The task is to find the share of Ge replaced by C at which Si3Ge2Sn (Cm) has a lattice parameter b of 3.80 Å, to within 0.03 Å. Calculations with PET-OMat-S, run in UPET, are used for this. Only the settings 0, 25, 50 and 100 % can be computed.

We begin at 100 %, which yields 3.47 Å. Since the first run sat at the end of the available range and fell short of the target, the remaining candidates all lie on one side. 25 % is taken next and yields 3.89 Å. The last two results, joined by a straight line, meet the target at about 41 %. At 50 %, the available setting closest to this, the result is 3.79 Å. This is within the tolerance, so the search ends.